Tuning the volume per atom of InMo3Se3 (P6_3/m) by strain along [11-20] under uniaxial stress

Target: volume per atom of InMo3Se3 (P6_3/m) at 23.187 Å³ ± 0.030 Å³. Variable: strain along [11-20] under uniaxial stress. Method PBE, program GPAW 26.7.0. Runs are available only at -3, -1.5, 0, +1.5 and +3 %.

The first calculation, at 0 %, gives 23.023 Å³. The result is too low, and stretching a crystal usually gives it more volume. That points to +1.5 %, which was run next and gives 23.169 Å³. That meets the tolerance. No further runs needed.